# Search over pressure for the lattice parameter a of Sr2ZrHfO6 (P4/mmm)

The aim was a lattice parameter a of 5.764 Å for Sr2ZrHfO6 (P4/mmm), with a tolerance of 0.009 Å, reached by varying the pressure. All runs were done in VASP at the PBEsol level. Runs were available for 0, 5, 10 and 20 GPa, and only for these.

The search began at 0 GPa, which gave 5.819 Å. The result up to this point was too high, and pressure usually shortens the lattice parameters. The search accordingly moved to 10 GPa, where the value was 5.719 Å. A linear estimate from the last two runs put the target at about 5.5 GPa. The run was made at 5 GPa, the closest setting available, and gave 5.766 Å. Since this met the target within the tolerance, the search was complete after three runs.